# Screening crystals that contain tellurium by Debye temperature

I searched 13 crystals that contain tellurium for a Debye temperature of 184 K, with a tolerance of 5 K, calculating one candidate at a time with SevenNet-l3i5 in SevenNet. The mean atomic mass is already known for every candidate, as listed below.

| candidate | structure | mean atomic mass (u) |
|---|---|---|
| MnCdTe2 | P4/mmm | 106 |
| Cu2HgSnTe4 | Ama2 | 120 |
| SiTeS | I2_12_12_1 | 63 |
| Ga2CuAgTe2S2 | C2 | 79 |
| ZnCd4HgTe3Se3 | Cm | 111 |
| Mg2Cd2TeS3 | Pmmm | 62 |
| Zn5HgTe6 | P3m1 | 108 |
| La2TeSO2 | Aem2 | 78 |
| SnPb2TeSe2 | P-3m1 | 136 |
| Pb2TeS | P4/mmm | 144 |
| MgHg2Te3 | I-4m2 | 135 |
| Pd3Bi2Te2 | R-3m | 142 |
| ZrCrAgTe4 | P2/m | 109 |

I chose the next candidate using a trend from earlier results: for crystals that contain tellurium, a higher mean atomic mass mostly means a lower Debye temperature.

1. The first run, on Pd3Bi2Te2, gives 177 K.
2. That is too low. The next candidate has a lower mean atomic mass. It is MgHg2Te3, at 135 u, and it gives 140 K.
3. That result for MgHg2Te3 goes against the trend, so the mean atomic mass alone doesn't decide it. I continued from this point. To bring the value up, MnCdTe2 is chosen for its lower mean atomic mass (106 u). Result: 205 K.
4. Linearly, the last two results point to a mean atomic mass of about 115 u. The nearest remaining crystal is ZnCd4HgTe3Se3 with 111 u. It comes out at 155 K.
5. Fitting a straight line to the last two results, the target should be at a mean atomic mass of roughly 108 u. The closest remaining candidate is Zn5HgTe6 (108 u), which gives 184 K.

So this crystal is the answer, after five runs.